For Sc2GeTe2Se2 (I-4m2), the biaxial strain in the (001) plane is varied until the mean nearest-neighbour distance equals 2.803 Å within 0.001 Å. Each run is a MACE-MPA-0 calculation in MACE. The set of permitted settings is -0.75, 0, +0.75 and +1.5 %. Runs outside this set are not possible.

The first run, at +1.5 %, gives 2.813 Å. Stretching a crystal usually moves its atoms apart. With the value too high, this points to 0 % as the next setting. Result: 2.803 Å. This is within tolerance of the target, and the search ends.